### Strain along [100] under uniaxial stress required for a given uniaxial stress in Ge2SiN4 (P2_1/m)

Calculations with PBEsol in VASP 6.6.1 locate the strain along [100] under uniaxial stress that brings the uniaxial stress of Ge2SiN4 (P2_1/m) to 2.15 GPa, within 0.50 GPa. The runs are restricted to -2, -1, +1 and +2 %.

The search starts at -2 %, with -4.44 GPa. With the current value too low, the search moves to -1 %, because more stretching needs more tensile stress. This setting gives -2.26 GPa. By a straight line through the two latest runs, the target lies at about +1.0 %, so +1 % is next, giving 2.31 GPa. This is within the tolerance of the target, and the search ends.